### Selecting a crystal with a target Young's modulus from crystals that contain aluminium

To identify a crystal with a Young's modulus of 52.2 GPa (tolerance 10.0 GPa) among 12 crystals that contain aluminium, PBEsol calculations were run in VASP for one candidate at a time.

Earlier calculations had given the formation energy of every candidate. These values are collected in the following table.

```
candidate            formation energy (eV/atom)
ScAl3Ir4 (Im-3m)                        -0.9589
Al2Ga2SbAs3 (P-4m2)                     -0.2651
MgAl2GeN4 (I-4)                         -1.0692
Ca2AlSbO6 (Fm-3m)                       -2.6010
Al2GaBi3 (Imm2)                          0.0925
NbAlCu2 (Heusler)                       -0.0688
AlGaAg2Te4 (I-4)                        -0.2600
LiHfAlPd (F-43m)                        -0.6230
AlCuRh2 (Pmm2)                          -0.3976
Al3Co2Rh (P-3m1)                        -0.7610
Al3Ga3Sb5As (P3m1)                      -0.1320
BaZrAl2O6 (P4/mmm)                      -2.9962
```

The choice was guided by earlier results for crystals that contain aluminium, in which a higher formation energy mostly went with a lower Young's modulus.

1. The initial candidate, ScAl3Ir4, gave a Young's modulus of 294.5 GPa.
2. The next candidate, Al2GaBi3, was chosen for its higher formation energy of 0.0925 eV/atom, because the previous value was too high. It gave 55.4 GPa.

This value agreed with the target of 52.2 GPa within the tolerance, and the crystal was taken as the one sought.